The question is at which biaxial strain in the (100) plane the mean nearest-neighbour distance of BaSrTi2O6 (I4mm) reaches 2.0784 Å, within 0.0010 Å. This is answered by calculations with PBEsol in VASP 6.6.1. The available settings are limited to -2, -1, 0, +1 and +2 %.

At 0 %, a value of 2.0824 Å is obtained. As the result is too high and the direction is not yet clear from one point, -2 % was tried as well. This gives 2.1030 Å.

As the last step moved away from the target, a run at +2 % on the opposite side was made. It yields 2.0736 Å. The linear estimate based on the last two points is about +1.3 %. Since +1 % is the nearest setting that can be used, it was run next and yields 2.0789 Å. The result is close enough to the target of 2.0784 Å, and four runs were needed in total.